This search aims to find the pressure at which NbC (rock salt) attains an elastic constant C12 of 149.05 GPa, to within 1.00 GPa, using PET-OMAD-S calculations in UPET 0.3.1. Runs were possible at 0, 2.5, 5 and 7.5 GPa and at no other settings, which limits the question to these points.

A first calculation at 0 GPa gives 129.47 GPa.

With the first run at a limit of the range and its value too low, the search could move in one direction only. It turned next to 2.5 GPa, and the result was 133.63 GPa.

The previous step moved toward the target without reaching it, so we continue to 5 GPa, which yields 141.00 GPa.

A straight line through the last two runs reaches the target at about 7.7 GPa. The nearest available setting is 7.5 GPa, which gives 149.46 GPa.

That is close enough to the target of 149.05 GPa, and the search is complete after four runs.